Which strain along [111] under uniaxial stress gives AlAs (zinc blende) the required uniaxial stress

The task is to find the strain along [111] under uniaxial stress at which the uniaxial stress of AlAs (zinc blende) reaches 0.873 GPa, within 0.200 GPa. PBEsol calculations in the unnamed code provide the answer. The setup permits calculations at -1.5, -0.75, +0.75 and +1.5 % and at no other settings.

The first run, at -1.5 %, gives -1.875 GPa. The current result is too low, and more stretching needs more tensile stress. The search therefore tries -0.75 % next and obtains -0.937 GPa. The linear estimate from the last two runs puts the target near +0.70 %. We run the closest setting, +0.75 %, and get 0.933 GPa. The result lies within the tolerance, which ends the search after three runs.